### Finding the biaxial strain in the (100) plane that gives ZrTi3O8 (P2/m) a set minimum direct gap

At which biaxial strain in the (100) plane does ZrTi3O8 (P2/m) reach a minimum direct gap of 1.964 eV, within 0.002 eV? PBE calculations in Quantum ESPRESSO 7.5 answer this. The search is restricted to the settings -3, -1.5, 0, +1.5 and +3 %.

First, at 0 %, the result is 1.992 eV.

This is too high. To find the direction, a second run at +3 % gives 1.959 eV.

The results at 0 % and +3 % bracket the target, so +1.5 % is tried next: 1.964 eV.

This matches 1.964 eV within the tolerance. The search ends after three runs.